The task is to find, among 9 crystals that contain lead, a crystal with an effective electron mass of 0.63 mₑ within 0.03 mₑ. We calculate one candidate after another with AM05, using SIESTA. The crystal structures come from an earlier relaxation with PBE.

The table below lists the band gap for each candidate, taken from earlier calculations.

| candidate | structure | band gap (eV) |
|---|---|---|
| Si5PbN8 | Pm | 1.62 |
| ZnCdSn2PbSe5 | Cm | 0.31 |
| LiPb2IO6 | Fm-3m | 2.04 |
| ZnCdSnPb2Se5 | Cm | 0.47 |
| Cs2GePbI6 | P4/mmm | 0.85 |
| ZrTiPb2O6 | P4/mmm | 1.66 |
| SnPb2O4 | P4_2/mbc | 1.94 |
| TiAl2PbO6 | I-42m | 1.00 |
| ZrSnPb2O6 | P4/mmm | 2.06 |

To choose the next candidate, I rely on earlier results for crystals that contain lead: those with a larger band gap mostly have a larger effective electron mass.

We start with ZrTiPb2O6, whose effective electron mass comes out at 0.75 mₑ. Because the result is too high, we move to a smaller band gap and choose Si5PbN8 (1.62 eV). Its result is 0.62 mₑ. The result falls within the tolerance, so this is the crystal the search is after.